Among 16 crystals that contain tin, one with a mean nearest-neighbour distance of 2.221 Å, within 0.040 Å, is sought. Candidates are calculated one at a time with MACE-MPA-0 in MACE. Each candidate's mean atomic mass is known beforehand and listed below.

| candidate | structure | mean atomic mass (u) |
|---|---|---|
| MgSn | Pmmn | 72 |
| AuPdSn4Sb4 | C222 | 127 |
| SrZr2SnO6 | Pmm2 | 48 |
| HfNbSnPbO6 | F-43m | 69 |
| LiNiSn2 | P-3m1 | 76 |
| HfSiSn2O8 | Pm | 48 |
| BaSnP2O8 | C2/m | 37 |
| CoNiSn4 | P4/mmm | 99 |
| CuAg4AuSn4 | Pm | 117 |
| Y4Pt4Ge3Sn | P-43m | 123 |
| HfSnPb2O6 | P4mm | 81 |
| SrSnO3 | P3m1 | 51 |
| HfGe2SnO8 | C222 | 48 |
| Sn2O | I4_1/amd | 84 |
| Mg2SiSn2O8 | C2/m | 34 |
| Mg2GeSnN4 | Pc | 37 |

In earlier results for crystals that contain tin, the mean nearest-neighbour distance is mostly larger where the mean atomic mass is higher. Candidates are chosen accordingly.

1. Starting with MgSn gives 3.039 Å.
2. Since the value is too high, the search moves to a lower mean atomic mass: Mg2SiSn2O8 (34 u), giving 1.934 Å.
3. The result is too low, so SrSnO3 follows, with a higher mean atomic mass of 51 u. It yields 2.216 Å.

The value falls inside the tolerance, so the search stops with this crystal.